For ZnS (zinc blende), the lattice parameter a depends on the share of Zn replaced by Cd. The aim is to find the setting that gives 5.45 Å within a tolerance of 0.02 Å, and PET-OMat-S+D3(BJ) calculations in UPET 0.3.1 are used for this. Only a limited set of settings is available for the calculations, namely 0, 25, 50, 75 and 100 %.

A starting value of 5.62 Å is obtained at 50 %. A value above the target is obtained, and a second point is needed to see the trend. At 25 %, the result is 5.50 Å.

A further step in the same direction is needed. At 0 %, the calculation gives 5.38 Å. The target 5.45 Å lies between the results for the neighbouring settings 0 % and 25 %, but neither result falls within the tolerance. The closest is obtained with 25 %, namely 5.50 Å. A straight line between the two results reaches the target at about 15 %.